# Finding the strain along [111] under uniaxial stress that gives KH (rock salt) a desired uniaxial stress

At which strain along [111] under uniaxial stress does the uniaxial stress of KH (rock salt) come to -0.21 GPa, within 0.05 GPa? We settle this by calculations with PBEsol in Quantum ESPRESSO. Calculations are available only at the following settings: -2, -1, +1 and +2 %.

At +1 %, the first run gives 0.26 GPa. The value so far is too high. Since more stretching needs more tensile stress, the next setting to try is -1 %, which gives -0.24 GPa. That is close enough to the target of -0.21 GPa, and the search stops. An interpolation between the runs places the exact value of -0.21 GPa at roughly -0.88 %.